# Which of the crystals of space group P-4m2 has the effective hole mass we want

You wanted to know which of the 10 crystals of space group P-4m2 has an effective hole mass of 0.48 mₑ, within 0.02 mₑ. Since the effective hole mass has to be calculated for one candidate at a time, I ran them one after another with GLLB-SC in GPAW. The crystal structures themselves had been relaxed beforehand with PBEsol.

From earlier calculations, the minimum direct gap of each candidate is already known, as the table below shows.

```json
[
  {"candidate": "AlBAs2", "minimum direct gap (eV)": 1.1},
  {"candidate": "ZnCd2HgS4", "minimum direct gap (eV)": 1.8},
  {"candidate": "ZnCd2HgSe4", "minimum direct gap (eV)": 0.9},
  {"candidate": "ZnPbS2", "minimum direct gap (eV)": 2.5},
  {"candidate": "CdPbS2", "minimum direct gap (eV)": 2.5},
  {"candidate": "GaInP2", "minimum direct gap (eV)": 1.9},
  {"candidate": "ZnHgS2", "minimum direct gap (eV)": 1.5},
  {"candidate": "ZnCd2HgTe4", "minimum direct gap (eV)": 0.9},
  {"candidate": "MgHgS2", "minimum direct gap (eV)": 2.4},
  {"candidate": "CdHgS2", "minimum direct gap (eV)": 1.1}
]
```

The choice was guided by earlier results for crystals of space group P-4m2, where those with a larger minimum direct gap mostly also have a larger effective hole mass.

The first candidate was GaInP2, with an effective hole mass of 0.22 mₑ. To bring the value up, the next candidate needed a larger minimum direct gap, so I took ZnPbS2 (2.5 eV), which gave 0.64 mₑ. A linear estimate from the last two results gives a minimum direct gap of roughly 2.3 eV, so I took MgHgS2, the nearest of those left at 2.4 eV, and got 0.48 mₑ. This is therefore the crystal the search was meant to find, reached after three runs.